Here there are 10 crystals that contain tellurium, and the goal is the one whose minimum direct gap comes to 0.9 eV, within 0.1 eV. Each candidate is calculated separately with PBEsol, using Quantum ESPRESSO. Earlier calculations provide the formation energy for all of the candidates, collected in this table:

```
candidate,structure,formation energy (eV/atom)
Mg4Hg2Te4SeS,C2,-0.6560
Pb6Te3Se2S,C2/m,-0.4489
MgCdTe2,I-42d,-0.5925
MgZn3CdTe5,R3m,-0.4512
SrCa2Te3,P-3m1,-1.6773
Ba2TeSeO6,Pm,-1.9384
SrAl2Te4,I422,-0.8041
Mg5TeSe4,Imm2,-1.1241
Cd3PbTe4,P-43m,-0.2652
Cd5Te3Se2,R3m,-0.4268
```

So, going by earlier results for crystals that contain tellurium, a higher formation energy mostly means a smaller minimum direct gap, and that is how the candidate is chosen. The first candidate is Pb6Te3Se2S, with a minimum direct gap of 0.4 eV. We're below the target, so we pick SrAl2Te4, whose formation energy of -0.8041 eV/atom is lower. That gives 1.5 eV. Drawing a straight line through the last two points, the target should sit near a formation energy of -0.6104 eV/atom. The closest remaining candidate is MgCdTe2, at -0.5925 eV/atom, which gives 1.5 eV. We're above the target, so we pick MgZn3CdTe5, whose formation energy of -0.4512 eV/atom is higher. That gives 0.9 eV. This is the one we wanted, and the search ends after four runs.